Biaxial strain in the (001) plane required for a target band gap in AlSb (zinc blende)

To find at which biaxial strain in the (001) plane the band gap of AlSb (zinc blende) comes to 1.590 eV, within 0.020 eV, we ran calculations with HSE06@PBE in GPAW 26.7.0. Before these calculations, the structures were relaxed with PBE. The available settings are limited to -3.6, -2.4, -1.2 and 0 %, and no runs are possible between or beyond them.

Starting at 0 %, the calculation gives 1.790 eV.

The starting setting sat at the edge of what is available, and the value it produced is too high. That leaves only settings on one side. Running −2.4 % next gives 1.576 eV.

The value falls within the tolerance of the target, which completes the search in two runs.